# Which of the crystals of space group P-3m1 has the wanted refractive index

The task is to find, among 13 crystals of space group P-3m1, a crystal with a refractive index of 2.064, within 0.040. We calculate the refractive index for one candidate after another, with PBEsol in VASP.

Before starting, it helps to recall the minimum direct gap of the candidates, known from earlier calculations:

```
candidate	minimum direct gap (eV)
Ti2CN4	1.379
BaSr2O3	2.651
SrCa2Sb2	1.748
ScGa2InO6	2.330
CaBe2N2	2.838
Ca2MgO3	4.334
AlGaAg2O4	2.284
SrCa2S3	2.881
Mg2GeO4	3.427
Y2O3	4.532
BaNa2S2	2.954
Ca2MgSe3	2.703
Cs2PdC2	1.692
```

The choice is guided by what earlier results show for crystals of space group P-3m1. Within this group, a larger minimum direct gap mostly comes with a lower refractive index. The calculation for CaBe2N2 comes first and gives 2.398. Since the value is too high, the next candidate should have a larger minimum direct gap. We take Mg2GeO4, with 3.427 eV, which gives 1.779. A linear estimate gives a minimum direct gap of about 3.156 eV. Among the remaining candidates, BaNa2S2 comes closest at 2.954 eV. It gives 2.043. The result lies within the tolerance, which makes this the crystal sought. No further candidates need to be checked.